The aim is to find which of 13 crystals of three elements has a bulk modulus of 98 GPa to within 8 GPa. Candidates are taken one at a time and calculated with PBE in the unnamed code. Earlier calculations provide the volume per atom of every candidate, as summarized in the following table.

| candidate | structure | volume per atom (Å³) |
|---|---|---|
| GaInSb2 | C2/m | 26.1 |
| VW2N3 | Amm2 | 9.8 |
| Si2SnC | Pmm2 | 17.7 |
| K6BiAs | P4/mmm | 38.0 |
| Si3Ge2C | P3m1 | 17.9 |
| Sc3Ga5N8 | P3m1 | 12.8 |
| Zr6CN3 | R3 | 14.7 |
| AlIn2As3 | P3m1 | 27.5 |
| TaZnB4 | Pmmm | 9.1 |
| Ga2HgTe4 | I-4 | 33.7 |
| ReMoO6 | P4mm | 13.8 |
| MgIn2Sn | Cmmm | 25.8 |
| GaInAs2 | R3m | 26.7 |

In crystals of three elements, as earlier results show, the bulk modulus mostly decreases as the volume per atom becomes larger. This served as our guide in the search. For AlIn2As3, the first candidate, the calculated bulk modulus is 50 GPa. The last result falls short, so we go to MgIn2Sn, where the volume per atom is smaller (25.8 Å³). The calculation gives 40 GPa. Here the result for MgIn2Sn went against the trend in volume per atom, moving away from the target. We take this into account and continue. Since the value is too low, the next choice is Si3Ge2C, with a smaller volume per atom of 17.9 Å³. Its result is 87 GPa. A linear estimate from the last two results gives a volume per atom of about 16.1 Å³. The closest remaining candidate is Zr6CN3, at 14.7 Å³. It gives 191 GPa. A straight-line estimate through the latest two results gives a volume per atom of about 17.6 Å³. Of the candidates not yet calculated, Si2SnC lies nearest, at 17.7 Å³, and yields 95 GPa. That matches the target of 98 GPa, and the search stops after five runs.